To find the biaxial strain in the (001) plane at which BaSrZr2O6 (P4/mmm) had a mean nearest-neighbour distance of 2.185 Å, within 0.003 Å, a series of LDA calculations was run in VASP 6.6.1. Only the settings -4.5, -3, -1.5 and 0 % were available for the runs.

The first run, at 0 %, gave 2.226 Å.

The value so far was too high. Since stretching a crystal usually moves its atoms apart, the next run used −1.5 %, which gave 2.210 Å.

A straight line through the last two runs reached the target at about −3.8 %. The nearest available setting was −4.5 %, which gave 2.163 Å.

A linear estimate from the last two runs put the target at about −3.1 %, so the next run was made at the nearest available setting, −3 %. It gave 2.186 Å.

The search was complete after four runs, with 2.186 Å at −3 % meeting the target of 2.185 Å.